Finding the biaxial strain in the (001) plane that gives GeSnSeS (Pm) the right band gap

To settle which biaxial strain in the (001) plane yields a band gap of 1.184 eV for GeSnSeS (Pm), within 0.030 eV, a series of r2SCAN+rVV10 calculations was run in VASP. Because runs can only be performed at -1.5, 0, +1.5 and +3 %, the question comes down to choosing among these settings.

Starting at 0 %, the calculation returns 0.827 eV. That is too low, but a single run does not reveal which way to go, so a second run follows at −1.5 %. It gives 0.557 eV.

Fitting a straight line to the last two points puts the target near +2.0 %. At +1.5 %, the nearest setting available, the result is 1.057 eV. Heading the right way but not yet far enough, the search pushes on to +3 %, where the result is 1.169 eV. That is within the tolerance, so the search ends there, after four runs.

Taken together, the calculations described so far appear in the following table in the order in which they were run.

| strain (%) | band gap (eV) |
|---|---|
| 0 | 0.827 |
| −1.5 | 0.557 |
| 1.5 | 1.057 |
| 3 | 1.169 |